For ZrTiWSi6 (P2), the aim was to find the biaxial strain in the (001) plane at which the strain normal to the plane came to 0.67 %, to within 0.06 %. This was done by calculations with PBEsol, using VASP. Calculations could be performed at -1.5, -0.75, +0.75 and +1.5 %, and at these settings alone.

A first run was made at -0.75 %. It gave 0.32 %. So far the result had been too low. It is known that a crystal that is stretched in a plane usually gets thinner across it. The search therefore moved to -1.5 %, and this gave 0.67 %. Since the value was within the tolerance, the search concluded, having required two runs in all.